## Adjustment of the volume per atom of Al3Co (Cu3Au type) by strain along [111] under uniaxial stress

The question addressed here is what strain along [111] under uniaxial stress gives Al3Co (Cu3Au type) a volume per atom of 13.465 Å³, within 0.010 Å³. It is answered by a sequence of SevenNet-l3i5 calculations in SevenNet 0.13.0. Calculations are available only at the following settings: -2.4, -1.2, 0, +1.2 and +2.4 %.

A first calculation at +1.2 % returns 13.622 Å³. So far the result is too high. It is known that stretching a crystal usually gives it more volume. The search therefore moves to 0 %, which yields 13.563 Å³.

The straight line defined by the last two runs meets the target at approximately −2.0 %. The next run is therefore made at −2.4 %, the nearest available setting, giving 13.460 Å³. This lies within the tolerance around the target of 13.465 Å³, and the search ends after three runs.

A complete list of the runs, arranged in the order in which they were made, is given in the table below.

```
strain (%)  volume per atom (Å³)
1.2                       13.622
0                         13.563
−2.4                      13.460
```